Problem: among 10 crystals that contain ruthenium, find one with a density of states near the Fermi level within 0.04 states/eV per atom of 0.37 states/eV per atom. Method: LDA, in SIESTA 5.4.2, calculating one candidate after another. These calculations start from structures that had already been relaxed with PBE.

The following table gives the known mean atomic mass of each candidate.

| candidate | structure | mean atomic mass (u) |
|---|---|---|
| MgRuO3 | R-3 | 34.67 |
| RuMo2 | fluorite | 97.66 |
| GaRu | CsCl type | 85.40 |
| MnCo2RuGe2 | P-3m1 | 69.86 |
| NiRhRu2 | P3m1 | 90.94 |
| NbRuPb2O6 | P4/mmm | 70.44 |
| Pt2Ru3 | P-3m1 | 138.67 |
| NiRuSiSn | Pmn2_1 | 76.64 |
| CoNiRuSi6 | P3m1 | 43.02 |
| PdPtRu2Si2 | P-6m2 | 93.30 |

We can be guided by a trend seen before in crystals that contain ruthenium: those with a higher mean atomic mass mostly have a higher density of states near the Fermi level.

1. Starting with PdPtRu2Si2, we find a density of states near the Fermi level of 0.70 states/eV per atom.
2. This is too high, so we turn to a crystal with a lower mean atomic mass: MnCo2RuGe2, with 69.86 u. It gives 0.52 states/eV per atom.
3. The linear estimate from the last two results is a mean atomic mass of about 50.33 u. We take CoNiRuSi6, whose mean atomic mass of 43.02 u is nearest, and obtain 0.39 states/eV per atom.

The result fits the target of 0.37 states/eV per atom, so this is the crystal we wanted. In all, the search took three runs.